This workflow searches for the biaxial strain in the (0001) plane that brings the mean nearest-neighbour distance of GaSbP6 (R3m) to 2.3266 Å (tolerance 0.0020 Å). Each run is a PBEsol calculation in VASP 6.6.1. No intermediate settings are available, as runs are limited to -2, -1, 0, +1 and +2 %.

At 0 %, the initial run yields 2.3183 Å. Because stretching a crystal usually moves its atoms apart and the current value is too low, the workflow selects +1 % as the next setting. It returns 2.3271 Å. As this falls within the tolerance, the search is complete after two runs. By interpolation, the setting giving exactly 2.3266 Å is about +0.94 %.